Our aim is a crystal with a change in volume per atom of 2.247 %, within 0.200 %, among 11 point defects in crystals that contain tin. We calculate candidates one after the other with GFN1-xTB in tblite. The following table collects the distance to the site's neighbours of the candidates from earlier calculations.

| candidate | crystal structure | defect | mean distance to neighbours (Å) |
|---|---|---|---|
| Si5Ge3Sn2 | R3m | Sb-doped, cell of 30 atoms | 2.71 |
| Si2Ge3Sn7 | P3m1 | 14.3% Ga | 2.64 |
| Si7SnC8 | Pm | 12.5% N | 1.94 |
| Ge3Sn | R3m | Bi-doped, cell of 28 atoms | 2.78 |
| SiSn | R3m | 20% Ga | 2.62 |
| Si3Ge2SnC2 | P3m1 | In-doped, cell of 32 atoms | 2.24 |
| SiGe6Sn | P3m1 | P-doped, cell of 32 atoms | 2.53 |
| Si2GeSn | P-4m2 | Bi-doped, +0.75% biaxial strain in the (001) plane, cell of 32 atoms | 2.66 |
| Si4SnC5 | P3m1 | In-doped, cell of 40 atoms | 2.17 |
| Si5Ge6Sn | P3m1 | 16.7% C | 2.22 |
| Si4GeSn3 | R3m | 25% Al | 2.55 |

Earlier results for point defects in crystals that contain tin show that those with a larger distance to the site's neighbours mostly have a larger change in volume per atom, and this guides the choice. For Si5Ge6Sn with 16.7% C, the first candidate, we get −9.517 %. The result is too low, so we move to a crystal with a larger distance to the site's neighbours: Bi-doped Ge3Sn, with 2.78 Å. It gives 2.164 %. The result identifies this crystal as the one sought, which completes the search.